## Which of the crystals of space group P4/mmm has the wanted maximum zone-centre phonon frequency without LO shift

The task is to find, among 12 crystals of space group P4/mmm, one whose maximum zone-centre phonon frequency without LO shift is 790 cm⁻¹ within 20 cm⁻¹. The maximum zone-centre phonon frequency without LO shift comes from SevenNet-l3i5 calculations in SevenNet, run for one candidate at a time. The following list gives the mean atomic mass of each candidate, known in advance.

| candidate | mean atomic mass (u) |
|---|---|
| PdRu | 103.75 |
| K2TaNbS6 | 54.44 |
| Ga2Ru | 80.17 |
| CsLaSb2O7 | 57.03 |
| KScNb2O6 | 36.59 |
| InAuSe | 130.25 |
| Sr3Ti2NbO9 | 39.70 |
| TiAl5CoMo | 42.21 |
| LuMg2TaO6 | 50.05 |
| Ti2SnPbS6 | 61.40 |
| NbSe2F | 67.46 |
| Cr6PdRuN2 | 54.75 |

For crystals of space group P4/mmm, earlier results link a higher mean atomic mass to a lower maximum zone-centre phonon frequency without LO shift in most cases. This is used to pick the next candidate.

Starting with InAuSe, the calculated maximum zone-centre phonon frequency without LO shift is 119 cm⁻¹. To bring the value up, the next candidate has a lower mean atomic mass: CsLaSb2O7 (57.03 u). The result is 804 cm⁻¹. This is close enough to 790 cm⁻¹, and the search ends here after two runs.